## Search among point defects in crystals that contain sulfur for a target defect formation energy

Target: a defect formation energy of 1.1 eV, within 0.1 eV. Candidates: 10 point defects in crystals that contain sulfur. Each is calculated in turn with r2SCAN+rVV10 in VASP.

The table below gives the maximum shift of a host atom of every candidate. These values come from earlier calculations.

| candidate | crystal structure | defect | max. shift of a host atom (Å) |
|---|---|---|---|
| TiMo3Se4S4 | Pmm2 | Mo-on-Se antisite (next to 2 Mo and 1 Ti), cell of 24 atoms | 0.1 |
| NbW2SnS8 | P-6m2 | Sn-on-S antisite (site 1 of 4), cell of 36 atoms | 0.4 |
| Mo4Te3Se3S2 | P3m1 | Te vacancy (site 2 of 3), cell of 35 atoms | 0.1 |
| NiPS3 | C2/m | Ni-on-S antisite (site 2 of 2), cell of 30 atoms | 0.5 |
| Nb2WMoS8 | Pmm2 | Mo-on-S antisite (site 4 of 4), cell of 24 atoms | 0.2 |
| ZrTiSe2S2 | P-3m1 | O interstitial, cell of 25 atoms | 1.1 |
| MnC2S2N2 | P-1 | N-on-C antisite, cell of 28 atoms | 0.5 |
| Mo2TeSe2S | P3m1 | Te vacancy, cell of 23 atoms | 0.1 |
| Ge7SnSe7S | Pm | Se vacancy (site 4 of 7), cell of 31 atoms | 0.9 |
| W2Te2SeS | P3m1 | S vacancy, cell of 23 atoms | 0.1 |

For point defects in crystals that contain sulfur, earlier results indicate that the defect formation energy is mostly lower where the maximum shift of a host atom is larger. The search uses this to decide which candidate to try.

Run 1 is the Te vacancy in Mo4Te3Se3S2. Its defect formation energy comes out as 2.0 eV.

Above the target. A larger maximum shift of a host atom is needed, so the Sn-on-S antisite in NbW2SnS8 comes next, with 0.4 Å. Its result is 3.1 eV.

The Sn-on-S antisite in NbW2SnS8 goes against the rule of thumb. Its result is further from the target. The maximum shift of a host atom alone does not decide. The search continues. Since the value is too high, the next choice is the O interstitial in ZrTiSe2S2, whose maximum shift of a host atom is larger at 1.1 Å. The result is 1.2 eV.

This is the one that was looked for, with the target of 1.1 eV met.